**Films with (110) faces that contain oxygen: search for a set maximum atomic spin moment**

The target was a maximum atomic spin moment of 2.389 μB, within 0.080 μB, among 8 films with (110) faces that contain oxygen. Each candidate was calculated separately with r2SCAN in the unnamed plane-wave code.

Before the search, the mean nearest-neighbour distance of each candidate was known from earlier calculations. The values were these.

| candidate | crystal structure | film | mean nearest-neighbour distance (Å) |
|---|---|---|---|
| Mg5Ni2O7(110) | – | 10 Å, Ni at the surface | 2.04 |
| VO2(110) | P4_2/mnm | 6.4 Å | 1.80 |
| MgVO3(110) | Cmcm | 4.7 Å | 1.73 |
| Ba2FeBiO6(110) | Fm-3m | 11.7 Å | 2.06 |
| Co2As2O7(110) | C2/m | 5.0 Å | 1.74 |
| NbVO4(110) | I4_1md | 7.0 Å | 1.90 |
| V4SeO7(110) | – | 13 Å, Se at the surface | 1.92 |
| MnZn2CdO4(110) | – | 9 Å, Mn at the surface | 2.11 |

In earlier results for films with (110) faces that contain oxygen, those with a larger mean nearest-neighbour distance had mostly shown a larger maximum atomic spin moment. The candidates were selected on this basis. The first candidate was VO2(110), with a maximum atomic spin moment of 0.905 μB. This was too low, so a crystal with a larger mean nearest-neighbour distance came next: Mg5Ni2O7(110), with 2.04 Å. It gave 1.578 μB. A result that low called for a larger mean nearest-neighbour distance. The next candidate, MnZn2CdO4(110), with a mean nearest-neighbour distance of 2.11 Å, gave 4.093 μB. From the last two results, a straight line gave a mean nearest-neighbour distance of roughly 2.06 Å for the target. Ba2FeBiO6(110), with 2.06 Å, was nearest among those left and gave 2.871 μB. After four runs, the search was closed with no crystal found. The guiding rule and the earlier results placed the mean nearest-neighbour distance of the wanted crystal between 2.04 Å and 2.06 Å. No candidate left to try lay in this interval. The nearest value obtained was 2.871 μB, for Ba2FeBiO6(110).